Search among crystals of space group Cm for a target effective electron mass

This section looks for an effective electron mass of 2.64 mₑ among 8 crystals of space group Cm, with a tolerance of 0.04 mₑ. Calculations use PBEsol in Quantum ESPRESSO and are done one by one. For each candidate, the band gap from earlier calculations is shown in the table.

| candidate | band gap (eV) |
|---|---|
| Ga4As3F3 | 0.76 |
| Ga4N3F3 | 0.58 |
| Ti4SN4O | 1.81 |
| MgZn3Hg2Te6 | 0.38 |
| Ga4P3F3 | 1.92 |
| ZrTiN2O | 1.22 |
| KLiMoO4 | 4.03 |
| YSc2InO6 | 3.23 |

Among crystals of space group Cm, earlier results link a larger band gap to a larger effective electron mass in most cases. We use this to choose.

We start with Ga4N3F3, which gives 0.17 mₑ.

The value is below the target, so we pick a larger band gap. KLiMoO4 has 4.03 eV and gives 2.62 mₑ.

This crystal matches the target. No further candidates are needed.